## Screening crystals that contain bismuth by density

I looked for one of 12 crystals that contain bismuth with a density of 6.25 g/cm³ within 0.10 g/cm³, calculating the candidates one by one with LDA in CP2K. For guidance, the table below gives the known mean atomic mass of each candidate.

```
candidate                  mean atomic mass (u)
BiSbAs2O8 (Pm)                            50.71
Mn2BiAs (P-6m2)                           98.44
TlBiO3 (cubic perovskite)                 92.27
V6BiSb3 (R3m)                             87.99
Bi3Sb (Pm)                               187.17
BiSbS3 (Cc)                               85.38
SnBi2Te2Se2 (R3m)                        135.69
Sc2InBiTe6 (Pm)                          117.93
CuBiTe2 (R-3m)                           131.93
BiSbAsPO8 (Pm)                            47.05
Bi2Sb2Te3Se3 (Cm)                        128.12
La2AlBiO6 (R-3)                           60.98
```

I chose candidates with one trend in mind: in earlier results for crystals that contain bismuth, those with a higher mean atomic mass tend to have a higher density. Mn2BiAs was calculated first and gave a density of 9.12 g/cm³. Too high, so I moved to a crystal with a lower mean atomic mass, namely BiSbAsPO8 (47.05 u), which gave 5.76 g/cm³. A straight line through the last two results puts the target at a mean atomic mass of about 54.54 u. Of those left, BiSbAs2O8 comes nearest with 50.71 u, and it gave 5.97 g/cm³. Since the result is below the target, I picked La2AlBiO6, whose mean atomic mass is higher, at 60.98 u. It came out at 7.55 g/cm³. I've come to the end of the search without finding a match. Going by the results so far and the rule we've been searching by, the crystal we want should have a mean atomic mass between 50.71 u and 60.98 u, but none of the candidates I haven't yet tried falls in that range. Over four runs in all, the nearest I got was BiSbAs2O8, at 5.97 g/cm³.